At what pressure would the lattice parameter c of SrSnBr4 (P4/nmm) reach 11.1939 Å, within 0.0400 Å? Calculations with r2SCAN+rVV10 in VASP were used to find out. Only a fixed set of settings was available for the simulations: 0, 1, 2, 3 and 4 GPa.

At 0 GPa, the starting point, the result was 11.9103 Å. The value so far was too high. Since pressure usually shortens the lattice parameters, the next run used 1 GPa, which gave 11.6695 Å.

Drawing a straight line through the two latest results suggested about 3.0 GPa. The nearest setting, 3 GPa, gave 11.3356 Å. According to a linear estimate from the last two points, the target lay at about 3.8 GPa. The run at 4 GPa, the nearest setting, gave 11.2088 Å. This result fell within the tolerance, so no further runs were needed. In all, the search took four runs.